Among 16 crystals of three elements, we look for a longitudinal speed of sound of 3.6 km/s, within 0.2 km/s. The longitudinal speed of sound of each candidate is calculated in turn, with PET-OMat-S in UPET 0.3.1.

The table below lists the mean atomic mass of each candidate, which is already known.

```
candidate                  mean atomic mass (u)
BaRuO3 (cubic perovskite)                    57
CrCoB8 (C2/m)                                20
AlCoCu (Imma)                                50
In2CN (R-3m)                                 64
La2Al3Fe (R-3m)                              69
CoPdGe (P4/nmm)                              79
CoIr2Sn3 (Cmmm)                             133
Fe3Co3Ni2 (Pmmm)                             58
ZnCdTe2 (P3m1)                              108
Hg6Se5S (P3m1)                              136
CuAg5Sn2 (Pm)                               105
HfTiB2 (P4/mmm)                              62
Si2GeC2 (Cm)                                 31
In4AuSb5 (Cm)                               127
Cu3Ag3Sn2 (Pm)                               94
AuPtSn2 (P-3m1)                             157
```

The search is guided by a trend seen in earlier results for crystals of three elements, where a higher mean atomic mass mostly goes with a lower longitudinal speed of sound.

1. The first candidate is AlCoCu, and its longitudinal speed of sound comes out as 5.6 km/s.
2. To bring the result down, we pick a crystal with a higher mean atomic mass, namely CoPdGe at 79 u. The calculation gives 4.8 km/s.
3. The linear estimate gives a mean atomic mass of about 122 u. The nearest candidate left is In4AuSb5, whose mean atomic mass is 127 u, and its result is 2.9 km/s.
4. A linear estimate from the last two results points to a mean atomic mass near 109 u. The closest remaining candidate is ZnCdTe2 (108 u), which gives 3.3 km/s.
5. Drawing a straight line through the two latest results, we expect the target at a mean atomic mass of about 94 u. We take Cu3Ag3Sn2, at 94 u, and obtain 3.5 km/s.

This crystal meets the target of 3.6 km/s within the tolerance, so it is the one we were looking for. The search took five runs.